Which of the crystals that contain silicon has the minimum direct gap we are after

To find which of 12 crystals that contain silicon reaches a minimum direct gap of 5.6 eV (within 0.1 eV), I calculated candidates one after the other using vdW-DF2 in SIESTA 5.4.2. Before these calculations, I relaxed the structures with PBEsol. Each candidate's mean atomic mass was known in advance:

| candidate | mean atomic mass (u) |
|---|---|
| Si6Ge7Sn (R3) | 57 |
| Si7Ge (R3m) | 34 |
| TiSi2O6 (C222) | 22 |
| SiO2 (P6_222) | 20 |
| Si2GeN4 (Pm) | 26 |
| SiGe (Imm2) | 50 |
| ZrSiO4 (I4_1md) | 31 |
| ZnSiO3 (R-3) | 28 |
| Si7Sn (Cm) | 39 |
| Si7Ge (Cm) | 34 |
| Si5GeN8 (Pm) | 23 |
| SiGeO4 (I4_1md) | 27 |

Earlier results for crystals that contain silicon show that those with a higher mean atomic mass mostly have a smaller minimum direct gap, so I used that to guide the choice.

Starting with TiSi2O6, I got a minimum direct gap of 4.2 eV. The value was below the target. Going to a lower mean atomic mass meant SiO2, at 20 u, which gave 5.6 eV. That puts it within the tolerance, so I stopped the search with this crystal.